### Finding a target change in volume per atom for PdTe2 (Pa-3) by varying the pressure

We want to find the pressure at which PdTe2 (Pa-3) has a change in volume per atom of -2.030 %, allowing 0.100 % either way. Each run is a calculation with PBEsol in Quantum ESPRESSO. Runs are available at 1, 2, 3 and 4 GPa and at no other settings.

We start at 4 GPa and get -3.831 %. The value from the first run, made at the end of the range, is too low. The remaining settings all lie on one side, so 2 GPa comes next. It yields -2.033 %. That is within the tolerance, and no further runs are needed.